Problem: which of 11 crystals that contain hafnium has a density of states near the Fermi level of 0.45 states/eV per atom, within 0.03 states/eV per atom? The density of states near the Fermi level is calculated with PBE in GPAW 26.7.0, one candidate at a time. Before these calculations, the structures were relaxed with r2SCAN.

Known in advance for every candidate: the mean atomic mass.

<table>
<tr><th>candidate</th><th>mean atomic mass (u)</th></tr>
<tr><td>HfTaSi2 (R-3m)</td><td>104</td></tr>
<tr><td>ZrHfTiS6 (P3m1)</td><td>57</td></tr>
<tr><td>HfSi3Ge2C2 (Pm)</td><td>54</td></tr>
<tr><td>HfW (R-3m)</td><td>181</td></tr>
<tr><td>HfMo2CN2 (P3m1)</td><td>68</td></tr>
<tr><td>HfMoS4 (Cmmm)</td><td>67</td></tr>
<tr><td>Zr2HfCN2 (P3m1)</td><td>67</td></tr>
<tr><td>Hf2Ru3MoSi3 (Amm2)</td><td>93</td></tr>
<tr><td>HfW (P4/mmm)</td><td>181</td></tr>
<tr><td>HfMoSi2 (Pmm2)</td><td>83</td></tr>
<tr><td>ZrHfTa2Si4 (Pmm2)</td><td>93</td></tr>
</table>

Earlier results for crystals that contain hafnium show that those with a higher mean atomic mass mostly have a higher density of states near the Fermi level. This guides the choice of the next candidate.

First candidate: HfSi3Ge2C2, with 0.11 states/eV per atom.

To raise the result, Hf2Ru3MoSi3 is taken next, with a higher mean atomic mass of 93 u. It gives 0.59 states/eV per atom.

The linear estimate from the last two results is a mean atomic mass of about 82 u. The closest remaining candidate is HfMoSi2, at 83 u, which gives 0.45 states/eV per atom.

This is the crystal that was looked for. The search took three runs.